## Finding the share of Al replaced by In that gives ScAl3O6 (R3) a chosen lattice parameter a

At which share of Al replaced by In does the lattice parameter a of ScAl3O6 (R3) come to 5.125 Å? The tolerance is 0.030 Å. To answer this, I ran PBEsol calculations in GPAW 26.7.0. We were limited to runs at 0, 33.3, 66.7 and 100 %.

At 66.7 %, the first run gives 5.271 Å. So far the value is too high. A single run cannot show the direction. The next run is at 0 %. It gives 4.930 Å. The last two runs define a straight line. This line reaches the target at roughly 38 %. The run at the nearest setting, 33.3 %, gives 5.128 Å. This result is within the tolerance of the target. The search ends here.